Which of the crystals that contain hydrogen has the wanted formation energy

Among 10 crystals that contain hydrogen, we look for a formation energy of -0.33 eV/atom within 0.03 eV/atom. Candidates are run one after another, with PET-OMat-S+D3(BJ) in UPET.

For each candidate, the mean nearest-neighbour distance is known from earlier calculations:

```
candidate	structure	mean nearest-neighbour distance (Å)
BaReH9	P6_3/mmc	1.788
Na3HI2	P4/mmm	2.631
LiSrH3	cubic perovskite	2.021
Li6HS2I	C2	2.157
SrReH9	P6_3/mmc	1.771
CaReH9	P6_3/mmc	1.757
SrScGeH	P-6m2	2.432
BaLiH3	cubic perovskite	2.139
SrAlGeH	P3m1	2.120
Cs3HI2	P4/mmm	3.480
```

In crystals that contain hydrogen, a lower formation energy mostly goes with a larger mean nearest-neighbour distance, according to earlier results. This guides the search.

1. The search begins with Na3HI2. The result is -0.98 eV/atom.
2. Too low. Next is CaReH9, whose mean nearest-neighbour distance is smaller, at 1.757 Å. The result is -0.28 eV/atom.
3. A straight line through the last two results puts the target at a mean nearest-neighbour distance of about 1.819 Å. Of the remaining crystals, BaReH9 comes nearest (1.788 Å). It gives -0.33 eV/atom.

That is the crystal we were after. The search ends.